The question is at which biaxial strain in the (11-20) plane the in-plane stress of PtSb (NiAs type) reaches 2.4 GPa, within 0.3 GPa. I answer it with PET-OMAD-S calculations in UPET 0.3.1. The available runs cover -2, -1, +1 and +2 %, with nothing in between.

Starting at +2 %, I get a value of 3.2 GPa.

So far the value comes out too high. I choose +1 % next because more stretching needs more tensile stress, and it gives 1.7 GPa.

Although 2.4 GPa falls between the results for the neighbouring settings +1 % and +2 %, neither of them comes within the tolerance, so the search ends without a match. Of the two, +1 % comes closest with 1.7 GPa, and interpolating linearly between them puts the target near +1.5 %.